Using HSEsol in VASP 6.6.1, we calculate the band gap of 11 crystals that contain selenium one at a time until we find one that reaches 0.754 eV within 0.100 eV. The geometries entering these calculations come from a prior relaxation with PBEsol.

For each candidate the mean atomic mass is already known, as the following table shows.

```
candidate,mean atomic mass (u)
ZnSe2 (Pa-3),74.44
Cd5TeSe2S2 (I-4m2),91.17
TaCr2AlSe6 (R3),78.58
ZrSeO (P4/nmm),62.06
ZnSe (wurtzite),72.18
Ge3TeSeS (Cm),76.09
Y3BiSeSO4 (Amm2),65.07
Hg2TeSe (R3m),151.94
HgPbSe2 (P3m1),141.43
Zn3Hg2Se3S2 (R3m),89.84
Zn2Cu4GeSnSe8 (C2),75.50
```

Earlier results for crystals that contain selenium show that those with a higher mean atomic mass mostly have a smaller band gap, and this guides our choice among the candidates.

Beginning with ZrSeO, we find a band gap of 1.194 eV. This is too high, so a crystal with a higher mean atomic mass is chosen next: Ge3TeSeS, with a mean atomic mass of 76.09 u. It gives 0.551 eV. If we draw a straight line through the last two results, the target falls at a mean atomic mass of roughly 71.66 u. The closest remaining candidate is ZnSe, at 72.18 u, which yields 2.430 eV. Since the result is too high, Zn2Cu4GeSnSe8 comes next. Its mean atomic mass of 75.50 u is higher. The calculation gives 0.770 eV. The result lies close enough to the target of 0.754 eV, and this crystal is therefore the one sought.